Screening crystals that contain chromium for a specified band gap

The question is which of 13 crystals that contain chromium reaches a band gap of 1.151 eV to within 0.080 eV. Candidates are calculated one after another with PBE+D3(BJ) in the unnamed plane-wave code.

For each candidate, the volume per atom is already available from previous calculations, as follows.

| candidate | structure | volume per atom (Å³) |
|---|---|---|
| CrF2 | P2_1/c | 13.245 |
| CrTeO6 | Pm | 14.471 |
| CrBr2 | C2/m | 26.134 |
| CrO3 | Ama2 | 14.721 |
| Cr2S3O3 | Cmm2 | 24.756 |
| TiCrI6 | R3 | 33.352 |
| CrWO6 | Pm | 14.950 |
| CrMoO6 | Pm | 14.927 |
| CrMoS4 | P-6m2 | 16.471 |
| CrI3 | P3_112 | 32.920 |
| CrMoSe6 | Pm | 26.492 |
| Cr2MoS6 | C2/m | 16.146 |
| CrMoSO5 | Pm | 17.152 |

Earlier work on crystals that contain chromium shows that a larger volume per atom is mostly found together with a smaller band gap, and this is used to direct the search.

Candidate 1: CrO3. Result: 2.045 eV. Since the value lies above the target, Cr2S3O3 is chosen for its larger volume per atom of 24.756 Å³. Its result is 0.000 eV. The last two results, taken on a straight line, point to a volume per atom of about 19.108 Å³. The next candidate is therefore CrMoSO5 (17.152 Å³), giving 1.181 eV. The result matches the target of 1.151 eV, so this crystal is the one looked for, found after three runs.